At what strain along [100] under uniaxial stress does the uniaxial stress of SrCaRu2O6 (I-42m) come to 2.748 GPa? A result within 0.300 GPa is accepted, and each run is made with LDA in VASP. It is assumed that runs are possible at -2, -1, +1 and +2 % and at no other settings.

First, the calculation is carried out at -2 %. The result is -2.714 GPa. The next setting is fixed by the observation that more stretching needs more tensile stress. As the present value is too low, the run is made at +1 %. It gives 1.332 GPa. The linear estimate from the last two runs is about +2.0 %. Since +2 % is the nearest available setting, it is chosen, and it gives 2.695 GPa. The required value, 2.748 GPa, is reproduced within the tolerance, and the search is concluded.

All runs described above are listed below in the order in which they were carried out.

```
strain (%)  uniaxial stress (GPa)
-2                         -2.714
1                           1.332
2                           2.695
```